**Which of the crystals of space group Pmn2_1 has the wanted maximum zone-centre phonon frequency without LO shift**

Among 13 crystals of space group Pmn2_1, the aim is one with a maximum zone-centre phonon frequency without LO shift of 747.09 cm⁻¹, within 60.00 cm⁻¹. Candidates are calculated one after another with PBEsol in Quantum ESPRESSO 7.5. Previous calculations provide the volume per atom for all candidates, as follows:

| candidate | volume per atom (Å³) |
|---|---|
| B2PN | 8.6 |
| InAlN2 | 12.7 |
| GaInS2 | 21.3 |
| AgBiF4 | 14.2 |
| NiPdSi2 | 13.2 |
| AlHO2 | 7.0 |
| GaAlN2 | 10.9 |
| AgAsF4 | 12.9 |
| CdPbTe2 | 30.9 |
| Al2AsP | 21.6 |
| SnSiO4 | 9.9 |
| InHO2 | 9.8 |
| ScNbSi2 | 16.1 |

For crystals of space group Pmn2_1, earlier results show a lower maximum zone-centre phonon frequency without LO shift mostly in those with a larger volume per atom. The search follows this. AgBiF4 comes first. The calculation gives 395.91 cm⁻¹. Below the target. SnSiO4 has a smaller volume per atom, 9.9 Å³, and gives 864.14 cm⁻¹. The linear estimate from the last two results is a volume per atom of about 11.0 Å³. The closest remaining candidate is GaAlN2, at 10.9 Å³, giving 715.72 cm⁻¹. This crystal is the one being sought, so the search ends after three runs.